At which biaxial strain in the (0001) plane does the density of Al5GaAs3P3 (P3m1) come to 3.40 g/cm³, to within 0.01 g/cm³? This question is addressed through PBEsol calculations carried out in VASP 6.6.1. Runs are possible at -2, -1, 0, +1 and +2 % and at no other settings.

The initial run was made at 0 % and produced 3.34 g/cm³.

It is established that stretching a crystal usually lowers its density. Given that the value so far is too low, the next setting to examine is -1 %, and its result is 3.39 g/cm³. This lies within the tolerance of the target, and the search is concluded after two runs.